### Finding the strain along a shortest lattice vector under uniaxial stress that gives MoTeS (single layer) the wanted effective hole mass

The question addressed here is at which strain along a shortest lattice vector under uniaxial stress the effective hole mass of MoTeS (single layer) reaches 4.45 mₑ, within 0.20 mₑ, and calculations with FLEUR at the LDA (VWN) level are used to answer it. The structures had been optimised beforehand with PBE, a different method from that of the present calculations. It should be kept in mind that the available settings are limited to -1, 0, +1 and +2 %.

Starting at 0 %, one obtains 5.82 mₑ.

Being too high, the value calls for a second run to find the direction, and at +1 % this yields 4.49 mₑ. Since this meets the target of 4.45 mₑ within the tolerance, the search ended here, having required two runs in all.